The question here is at which biaxial strain in the (100) plane the mean nearest-neighbour distance of V2H (C222) reaches 1.7741 Å, to within 0.0020 Å. We answer it with r2SCAN calculations in VASP. The runs are restricted to -2.4, -1.6, -0.8 and 0 %. No other settings can be used.

Starting at 0 %, the result is 1.7777 Å. So far the result is too high, and we know that stretching a crystal usually moves its atoms apart. That points to -1.6 % as the next setting. It gives 1.7602 Å.

The target lies between the results at -1.6 % and 0 %, so the next run is at -0.8 %, in between. It gives 1.7691 Å. Between the neighbouring settings -0.8 % and 0 % the result crosses 1.7741 Å, but neither run is within the tolerance, so no available setting will do. The closest result is 1.7777 Å, from 0 %. A linear estimate places the target at about -0.33 %.